Searching over the pressure to reach a target minimum direct gap for SiS2 (Ibam)

For SiS2 (Ibam), we looked for the pressure at which the minimum direct gap was 2.60 eV, give or take 0.09 eV. We ran PBE+D3(BJ) in VASP 6.6.1 at one setting after another. We restricted ourselves to 0, 2, 4 and 8 GPa, because no calculations could be carried out at any other setting.

We began with a run at 2 GPa, which gave 2.87 eV. We were above the target and did not yet know the direction, so we tested 8 GPa. The result was 2.36 eV. From the last two points, a straight line gave about 5.2 GPa for the target. The nearest available setting was 4 GPa. It gave 2.81 eV. We had run out of settings to try. The two neighbouring settings 4 GPa and 8 GPa bracketed the target of 2.60 eV, yet both missed the tolerance. Of the two, 4 GPa came closer, giving 2.81 eV. A linear estimate between them put the target at roughly 5.9 GPa.

The table below lists all the runs described above, in the order in which they were made.

<table>
<tr><th>pressure (GPa)</th><th>minimum direct gap (eV)</th></tr>
<tr><td>2</td><td>2.87</td></tr>
<tr><td>8</td><td>2.36</td></tr>
<tr><td>4</td><td>2.81</td></tr>
</table>